Among 14 crystals that contain nitrogen, a crystal with a minimum direct gap of 8.94 eV within 0.20 eV is sought. The candidates are calculated one after another with MS2 in GPAW 26.7.0. Values of the volume per atom are available from earlier calculations for all candidates and are collected in the table below.

```
candidate	structure	volume per atom (Å³)
Hf3N4	Fd-3m	13.1
Si3N4	Fd-3m	8.3
AlN	zinc blende	10.5
ScAl3N4	P-43m	11.4
AlCuNF	P3m1	11.8
GaN	wurtzite	11.8
LuBe2N2Cl	P-6m2	11.2
Be2GaN2Cl	P-6m2	10.0
GaBN2	P3m1	8.8
HfPbN2	P4/nmm	15.9
YBe2N2Cl	P-6m2	11.7
BN	wurtzite	5.9
Al4SeCN2	I-42m	13.2
ScAl2GaN4	P4mm	9.5
```

For crystals that contain nitrogen, it is known from earlier results that the minimum direct gap is mostly smaller where the volume per atom is larger. This relation served as a guide in the search.

The first crystal examined is YBe2N2Cl, and its minimum direct gap is 1.92 eV. This result is too low, so a crystal with a smaller volume per atom is taken next: BN, with a volume per atom of 5.9 Å³. It gives 9.05 eV. This crystal meets the target within the tolerance and is thus the one being looked for.